The task is to pick from 12 crystals that contain carbon the one whose minimum direct gap is 3.37 eV, to within 0.09 eV. Each candidate in turn is calculated with MS2, using GPAW. Before these calculations, each structure was relaxed with PBE. We already have the mean atomic mass for all candidates. The table lists it.

```
candidate        mean atomic mass (u)
SiSnC2 (I-42d)                   42.7
SiCO4 (C2)                       17.3
GeSiC2 (I-42d)                   31.2
Li2CN2 (I4/mmm)                  10.8
GeSiC2 (R3m)                     31.2
SiPbC2 (I-42d)                   64.8
GeSiC2 (P-4m2)                   31.2
SiSnC2 (P-4m2)                   42.7
SiC (P6_3mc)                     20.0
SiPbC2 (P-4m2)                   64.8
SiC (P3m1)                       20.0
Si5SnC6 (Cm)                     27.6
```

A guide for crystals that contain carbon: when the mean atomic mass is higher, the minimum direct gap is mostly smaller. Earlier results show this. First comes Li2CN2, with a result of 3.81 eV. The result exceeds the target, so a higher mean atomic mass is needed. SiCO4 has 17.3 u and gives 6.72 eV. With SiCO4, the value moved away from the target. So the mean atomic mass does not settle the result by itself. We keep searching. We need to come down, so we choose SiPbC2 (I-42d), whose mean atomic mass is higher, at 64.8 u. This gives 1.63 eV. Since the value is too low, the next candidate has a lower mean atomic mass. That is SiSnC2 (I-42d), with 42.7 u. Its result is 1.47 eV. The result for SiSnC2 (I-42d) moved away from the target, against the rule of thumb. So mean atomic mass is not all that counts. The search goes on. Since the value is too low, the next candidate has a lower mean atomic mass. That is SiC (P6_3mc), with 20.0 u. Its result is 3.41 eV. That matches the target of 3.37 eV. The search ends here.